Among 11 crystals that contain yttrium, one with an effective hole mass of 1.72 mₑ, within 0.05 mₑ, is sought. The effective hole mass is obtained with LDA in SIESTA, one candidate per run.

The minimum direct gap of each candidate is known from earlier calculations and is listed below.

```json
[
  {"candidate": "Ba3Y2O5F2", "structure": "I4/mmm", "minimum direct gap (eV)": 3.642},
  {"candidate": "YGa2N3", "structure": "I-4m2", "minimum direct gap (eV)": 1.756},
  {"candidate": "Y2TaNbO8", "structure": "P2", "minimum direct gap (eV)": 3.689},
  {"candidate": "YNbO4", "structure": "P2_1/c", "minimum direct gap (eV)": 2.091},
  {"candidate": "YTaO4", "structure": "P2/c", "minimum direct gap (eV)": 4.347},
  {"candidate": "YScAl2N4", "structure": "C2/m", "minimum direct gap (eV)": 1.551},
  {"candidate": "LiYO2", "structure": "P6_3/mmc", "minimum direct gap (eV)": 3.376},
  {"candidate": "YAlN2", "structure": "R-3m", "minimum direct gap (eV)": 1.960},
  {"candidate": "YScGaN3", "structure": "P3m1", "minimum direct gap (eV)": 1.670},
  {"candidate": "YGaN2", "structure": "Cm", "minimum direct gap (eV)": 1.449},
  {"candidate": "YAl2GaN4", "structure": "Cm", "minimum direct gap (eV)": 2.879}
]
```

The choice is guided by earlier results for crystals that contain yttrium: a larger effective hole mass is mostly found where the minimum direct gap is larger.

1. The search starts with LiYO2, which gives 1.28 mₑ.
2. The result is too low, so the next candidate has a larger minimum direct gap: Y2TaNbO8, at 3.689 eV. It gives 1.75 mₑ.

With this result the target of 1.72 mₑ is met, and the search stops after two runs.